This search targets a minimum direct gap of 3.838 eV, within 0.100 eV, among 11 crystals that contain nitrogen. Each candidate is calculated separately with RPBE in GPAW. Previous calculations provide the following values of volume per atom for the candidates:

```
candidate          volume per atom (Å³)
GaInN2 (R-3m)                     11.58
Ga2InN3 (Imm2)                    13.62
ScAlN2 (P3m1)                     12.84
AlGa2N3 (I-4m2)                   11.91
InAlN2 (R-3m)                     10.91
ScInN2 (P3m1)                     15.56
AlIn3N4 (P-43m)                   14.81
GaAlN2 (Pmn2_1)                   11.63
InP2N3 (Cm)                       15.23
AlB3N4 (P-43m)                     7.21
AlN (zinc blende)                 10.93
```

Earlier results for crystals that contain nitrogen show that a larger volume per atom mostly goes with a smaller minimum direct gap, which guides the choice of candidates. The search begins with GaAlN2. Its calculated minimum direct gap is 2.546 eV. Too low: the next candidate needs a smaller volume per atom. AlN, at 10.93 Å³, yields 3.800 eV. The search concludes with this crystal, which matches the target.